For MgZrTa2O8 (Cm), the question is which biaxial strain in the (001) plane gives an effective electron mass of 1.546 mₑ, within 0.010 mₑ. Calculations with PBE, run in GPAW, are used to answer it. Keep in mind that runs exist only for 0, +1, +2 and +3 %, so the answer must be one of these settings.

The search starts at 0 %, and the value there is 1.444 mₑ.

Run one used an extreme setting and fell short of the target. With only one direction left to try, +1 % came next and gave 1.483 mₑ.

The last two results, joined by a straight line, reach the target at about +2.6 %. Taking the nearest available setting, +3 %, gives 1.576 mₑ.

From the last two runs, a linear estimate places the target at roughly +2.4 %. The next run is at +2 %, the closest available setting, and yields 1.527 mₑ.

Here the target falls in a gap. The results for the neighbouring settings +2 % and +3 % lie on either side of 1.546 mₑ, and neither is within the tolerance. The nearest is +2 %, which gives 1.527 mₑ. A linear estimate between the two places the target at roughly +2.4 %.